Here the search runs over 15 crystals that contain selenium. The aim is a minimum direct gap of 2.6 eV, within 0.1 eV, and each candidate is calculated separately with WC in SIESTA. All crystal structures were first relaxed with a different method, namely PBE, and then used in these calculations.

For every candidate the mean atomic mass is already known, and the table below lists it.

```
candidate,mean atomic mass (u)
MgCd2Te2Se (P3m1),97
K3GaSe3 (P2_1/c),61
Y2ZnSe4 (spinel),80
Zn5Te3Se2 (R3m),87
Cd4PbSe5 (Imm2),105
PdSeS (Pca2_1),72
Mg6ZnSe7 (R-3m),55
Mg3TeSeS (P3m1),52
SnPb4Se5 (I4/mmm),134
HfSeO5 (Pnma),48
Zn2CdSeS2 (P3m1),64
BaPbSeS (R3m),114
Ga2SeS (Pmn2_1),63
SiSe2 (I-42d),62
K2Au2GeSe4 (Fddd),96
```

Within crystals that contain selenium, earlier results show a higher mean atomic mass mostly paired with a smaller minimum direct gap, and this is what guides the choice here.

For Zn5Te3Se2, the first candidate, the calculation gives a minimum direct gap of 0.6 eV. The value falls short, so we pick HfSeO5, whose mean atomic mass is lower at 48 u. It yields 2.6 eV. This crystal satisfies the search, which ends here after two runs.